At which biaxial strain in the (0001) plane does the in-plane stress of MoTeSe (R3m) come to 2.17 GPa, to within 0.50 GPa? Calculations with PET-OMat-S+D3(BJ) in UPET are used to find out. Only the settings -2.4, -1.2, +1.2 and +2.4 % can be run.

At +2.4 %, the calculated value is 4.26 GPa. The current result is too high. Since more stretching needs more tensile stress, the next run uses +1.2 %, on the side this indicates. It gives 2.06 GPa. The result is within the tolerance, so no further runs are needed. Total: two runs. By interpolation between the calculated points, exactly 2.17 GPa corresponds to roughly +1.26 %.